The aim was to find the biaxial strain in the (0001) plane at which the minimum direct gap of Ga2In2Se3S (R3m) reached 0.679 eV, within 0.030 eV. This was done with PBE+D3(BJ) calculations in VASP. Runs could be performed only at -1.6, -0.8, 0, +0.8 and +1.6 %.

A first run was made at 0 % and gave 0.392 eV. The value lay below the target, but one run did not indicate the direction of change. A second run at -0.8 % gave 0.537 eV. A linear estimate from the last two runs put the target at about -1.58 %, so the next run was made at the nearest available setting, -1.6 %. It gave 0.691 eV. That value was close enough to 0.679 eV, and no further runs were made. In total the search took three runs.

For reference, the runs were gathered in the following table in chronological order.

| strain (%) | minimum direct gap (eV) |
|---|---|
| 0 | 0.392 |
| -0.8 | 0.537 |
| -1.6 | 0.691 |